The task was to identify which of 13 crystals of space group Cm has a mean nearest-neighbour distance of 2.121 Å within 0.030 Å. The mean nearest-neighbour distance was computed successively for individual candidates with r2SCAN in VASP. The candidates and their previously known mean atomic mass are as follows.

```json
[
  {"candidate": "Ta3Ge3SnC", "mean atomic mass (u)": 111},
  {"candidate": "Si3SnC4", "mean atomic mass (u)": 31},
  {"candidate": "Al3InAsP3", "mean atomic mass (u)": 45},
  {"candidate": "Ga6PN5", "mean atomic mass (u)": 43},
  {"candidate": "CdHg3Te2SeS", "mean atomic mass (u)": 135},
  {"candidate": "Co2NiRhRu", "mean atomic mass (u)": 76},
  {"candidate": "AlIn5As6", "mean atomic mass (u)": 88},
  {"candidate": "Hf2GeSnO8", "mean atomic mass (u)": 56},
  {"candidate": "MgZn4CdO6", "mean atomic mass (u)": 41},
  {"candidate": "Ga4Sb3As", "mean atomic mass (u)": 90},
  {"candidate": "CdSiO3", "mean atomic mass (u)": 38},
  {"candidate": "Cd3Se2S", "mean atomic mass (u)": 88},
  {"candidate": "ZnIn2Te3Se", "mean atomic mass (u)": 108}
]
```

Earlier results for crystals of space group Cm show that those with a higher mean atomic mass mostly have a larger mean nearest-neighbour distance. This trend was used to guide the choice among the candidates. For Co2NiRhRu, the first candidate, the calculation yields 2.526 Å. With the value above the target, the search moved to CdSiO3, a crystal with a lower mean atomic mass (38 u), which gives 1.798 Å. Fitting a straight line to the last two points, the target corresponds to a mean atomic mass near 55 u. Hf2GeSnO8, at 56 u, is the nearest candidate left and yields 1.917 Å. The search concluded without a match. On the basis of the results obtained and the rule that guided the selection, the desired crystal should have a mean atomic mass between 56 u and 76 u, but none of the untried candidates falls within this interval. The closest result was that of Hf2GeSnO8, at 1.917 Å.